A chosen minimum optical phonon frequency sought among crystals that contain zinc

Calculations with PET-OMAD-S in UPET 0.3.1, one candidate at a time, look for a minimum optical phonon frequency of 139.5 cm⁻¹ within 5.0 cm⁻¹ among 15 crystals that contain zinc.

Known bulk moduli of the candidates, taken from earlier calculations, are listed below.

| candidate | structure | bulk modulus (GPa) |
|---|---|---|
| Hf4ZnSi | I422 | 116.23 |
| ZnAg3 | Cu3Au type | 110.58 |
| ZnCd3TeSe3 | P3m1 | 50.45 |
| BaZnAsF | P4/nmm | 51.46 |
| ZnCd4Se3S2 | Imm2 | 55.94 |
| Zn2Cd4Te3Se3 | P3m1 | 46.83 |
| Zn2Cd3Pt3 | Pmm2 | 150.49 |
| Li2ZnIr | F-43m | 96.74 |
| Zn3TeS2 | I-4m2 | 64.70 |
| ZnCu2GeS4 | I-42m | 82.37 |
| ZnCdSe2 | P-4m2 | 56.01 |
| Zn2Si | antifluorite | 85.73 |
| Li6ZnCu | P-6m2 | 24.04 |
| La2ZnNiS6 | R-3 | 75.82 |
| HfZnCu2 | Heusler | 133.19 |

In earlier results for crystals that contain zinc, bulk moduli and minimum optical phonon frequencies mostly rise together: a higher bulk modulus usually means a higher minimum optical phonon frequency. This guides the choice.

ZnAg3 first. Its minimum optical phonon frequency comes out as 106.6 cm⁻¹. Since the target is undershot, the next candidate is HfZnCu2, whose bulk modulus is higher at 133.19 GPa, and it returns 140.6 cm⁻¹. Match found after two runs: this crystal meets 139.5 cm⁻¹ within tolerance.